Which biaxial strain in the (0001) plane gives InN (wurtzite) a mean nearest-neighbour distance of 2.146 Å, within 0.001 Å? We answer this with LDA calculations in CP2K. We restrict the search to 0, +0.75, +1.5 and +2.25 %, since these are the only settings at which a run is possible.

The first run, at +2.25 %, gives 2.164 Å. So far the result is too high. We know that stretching a crystal usually moves its atoms apart. This points us to +0.75 %, and the run there gives 2.155 Å. The value approaches the target but does not reach it. At 0 %, further along, we get 2.147 Å. With this value inside the tolerance, the search is complete after three runs.